**Band gap of Al2O3 (R-3c) as a function of strain along [1-100] under uniaxial stress**

At which strain along [1-100] under uniaxial stress does the band gap of Al2O3 (R-3c) come to 6.17 eV? The answer is found by calculations with AM05 in SIESTA. A deviation of up to 0.02 eV is accepted. Before these calculations, the structures had been relaxed with r2SCAN. The available settings are limited to -1.6, -0.8, 0, +0.8 and +1.6 %.

The starting setting is 0 %. The calculated value there is 6.20 eV. This value is too high. A single run does not show which direction lowers it. A second run is therefore made at +0.8 %. It gives 6.11 eV. No available setting meets the tolerance. The neighbouring settings 0 % and +0.8 % give results on either side of 6.17 eV. Of the two, 0 % comes closest, with 6.20 eV. Linear interpolation places the target near +0.27 %.